The biaxial strain in the (001) plane at which the Drude plasma energy of CuAu (P4/mmm) reaches 8.55 eV, within 0.01 eV, is sought by calculations with PBEsol in the unnamed plane-wave code. Only the settings 0, +0.5, +1 and +1.5 % are available for runs.

A first run is made at +1.5 % and gives 8.65 eV. +0.5 % was chosen next and gave 8.47 eV. It was selected because the first run, made at an extreme setting, gave a value that was too high, which leaves only the settings on one side. A linear estimate from the last two runs places the target at about +0.94 %. The run is made at +1 %, the nearest available setting, and gives 8.55 eV. The target of 8.55 eV is thereby met within the tolerance. No further runs are needed.